The mean nearest-neighbour distance of TiTaNb5N7 (I4mm) depends on the pressure. We look for the pressure at which it equals 2.174 Å, within 0.001 Å. All runs use PW91 in SIESTA. Runs are possible only at the settings 0, 2, 4 and 8 GPa.

Start with a run at 8 GPa. This gives 2.157 Å. We have a value that is too low. It is known that pressure usually brings the atoms closer together. That points the search toward 2 GPa. With 2 GPa we obtain 2.169 Å. From the last two points, a straight line predicts the target at roughly −0.5 GPa. We choose 0 GPa, which is closest. The result is 2.174 Å. This is within the tolerance. The search ends here.